The question here is which of 8 crystals of space group I4/mmm has a minimum direct gap of 1.05 eV, within 0.10 eV. The minimum direct gap was calculated with HSE06 in VASP, for one candidate at a time. Before these calculations, the structures were relaxed with a different method, r2SCAN. For all candidates, the mean atomic mass is already known. The values are given in the following table.

```
candidate,mean atomic mass (u)
GaO,43
AlO,21
Rb5Sr2Bi3,123
Ba3NiO4,67
Mg6CdO7,26
SrO2,40
BaMg2Sb2,86
Y2MgO4,38
```

In earlier results for crystals of space group I4/mmm, the mean atomic mass and the minimum direct gap mostly move in opposite directions, so that a higher mean atomic mass goes with a smaller minimum direct gap. We use this to pick candidates.

Starting with GaO, we obtain a minimum direct gap of 2.83 eV. The value lies above the target. A crystal with a higher mean atomic mass is therefore next: BaMg2Sb2, whose mean atomic mass is 86 u. It gives 1.26 eV. Too high a value calls for a higher mean atomic mass. The next candidate is Rb5Sr2Bi3, at 123 u, and it gives 0.30 eV. After three runs, the search was stopped without a match. Read together with the selection rule, the computed values point to a mean atomic mass between 86 u and 123 u, but none of the remaining candidates lies in that range. Of all results, that of BaMg2Sb2 came closest, at 1.26 eV.